# Searching crystals with the zinc-blende structure for a target transverse speed of sound

Among 13 crystals with the zinc-blende structure, which one has a transverse speed of sound of 5.4 km/s, within 0.2 km/s? We calculate the transverse speed of sound one candidate at a time with SevenNet-0 in SevenNet. Each candidate's mean nearest-neighbour distance is already known from earlier calculations, and the table below lists them:

<table>
<tr><th>candidate</th><th>mean nearest-neighbour distance (Å)</th></tr>
<tr><td>ZnTe</td><td>2.6779</td></tr>
<tr><td>BN</td><td>1.5673</td></tr>
<tr><td>GaN</td><td>1.9684</td></tr>
<tr><td>HgS</td><td>2.6026</td></tr>
<tr><td>BeTe</td><td>2.4540</td></tr>
<tr><td>MgO</td><td>1.9999</td></tr>
<tr><td>LiCl</td><td>2.3935</td></tr>
<tr><td>HfN</td><td>2.1256</td></tr>
<tr><td>HgSe</td><td>2.7166</td></tr>
<tr><td>InN</td><td>2.1905</td></tr>
<tr><td>ZnS</td><td>2.3604</td></tr>
<tr><td>AlN</td><td>1.9053</td></tr>
<tr><td>InP</td><td>2.5795</td></tr>
</table>

We lean on earlier results for crystals with the zinc-blende structure here, which show that those with a larger mean nearest-neighbour distance mostly have a lower transverse speed of sound.

Beginning with GaN, we get a transverse speed of sound of 3.8 km/s. The value is too low. The next choice is therefore BN, which has a smaller mean nearest-neighbour distance of 1.5673 Å, and its result is 8.3 km/s. The linear estimate from the last two results is a mean nearest-neighbour distance of about 1.8258 Å. Of those left, AlN is nearest, with 1.9053 Å, and it comes out at 5.5 km/s. That matches the target of 5.4 km/s, so this is the crystal the search was after.